Identifying a crystal with the target effective hole mass among crystals that contain silicon

The aim is to find, among 11 crystals that contain silicon, a crystal whose effective hole mass is within 0.070 mₑ of 1.043 mₑ. Each candidate is calculated in turn with r2SCAN in GPAW. Before the calculations, each structure was relaxed with PBEsol. Values of band gap for all candidates, taken from earlier calculations, are as follows.

| candidate | band gap (eV) |
|---|---|
| TiSiO4 (Cmmm) | 1.555 |
| Zn2SiO4 (spinel) | 3.317 |
| YTaSi2O8 (I-4m2) | 3.953 |
| SiSnC2 (R3m) | 1.234 |
| ZnCu2SiS4 (I-4) | 2.095 |
| SiSnC2 (P6_3mc) | 1.946 |
| SiGeO4 (Cmmm) | 3.827 |
| MgZnSi2O6 (R3) | 5.412 |
| ZrSiO4 (Cmmm) | 2.031 |
| SiGe2S6 (C2) | 1.949 |
| SiGe2Sn (I-42d) | 0.693 |

Previous results for crystals that contain silicon link a larger band gap mostly to a larger effective hole mass, and the choice is based on this.

SiSnC2 (R3m) comes first and gives 0.402 mₑ.

This is too low, so a crystal with a larger band gap follows: ZnCu2SiS4 (2.095 eV), which gives 1.020 mₑ.

This result is within tolerance of the target, so this is the crystal sought.